### Which value of the biaxial strain in the (001) plane gives Cs2SeBr6 (Fm-3m) the required in-plane stress

In this exercise we ask at which biaxial strain in the (001) plane the in-plane stress of Cs2SeBr6 (Fm-3m) reaches -0.232 GPa, within 0.020 GPa. We answer it with PBE calculations in SIESTA 5.4.2. The available settings are limited to -1, -0.5, +0.5 and +1 %.

Our first try is at +1 %, and it comes out at 0.197 GPa. So far the result is too high. Here it helps that more stretching needs more tensile stress. Following that, we move to +0.5 %, which gives 0.105 GPa. Drawing a straight line through the last two points, we expect the target near -1.33 %. We run the closest setting, -1 %, and get -0.245 GPa. That is within the tolerance of the target, so no further runs are needed.